Here we want to know what biaxial strain in the (010) plane brings the in-plane stress of Na2SiO3 (Cmc2_1) to 2.7 GPa, within a tolerance of 0.3 GPa. Each step is a calculation with PET-MAD-S 1.6 using UPET. You cannot pick any value you like here. Runs are possible at -2.4, -1.2, +1.2 and +2.4 %, and at no other settings.

The first calculation, at -1.2 %, gives -1.5 GPa. So far the value is too low. Since more stretching needs more tensile stress, the next setting should lie on the side this points to, so we try +2.4 %. It gives 2.7 GPa. We are now within the tolerance, which ends the search after two runs.